Finding the strain along [010] under uniaxial stress that gives BiSBr (Pnma) its wanted band gap

This search asks at which strain along [010] under uniaxial stress BiSBr (Pnma) reaches a band gap of 2.170 eV, within 0.009 eV. GPAW with r2SCAN+D3(BJ) supplies the values. Only the settings 0, +1.2, +2.4 and +3.6 % are available for a run, and the search stays within them.

A first run at 0 % returns 2.290 eV. The search starts at the end of the available range, but the value there is too high. As a result, every remaining candidate lies on one side, and +1.2 % comes next. It yields 2.232 eV. A linear estimate from the last two runs puts the target near +2.5 %. We run the nearest available setting, +2.4 %, and obtain 2.175 eV. This lies within the tolerance, so the search stops after three runs.

The table lists each of these runs in turn, from first to last.

```
strain (%)  band gap (eV)
0                   2.290
1.2                 2.232
2.4                 2.175
```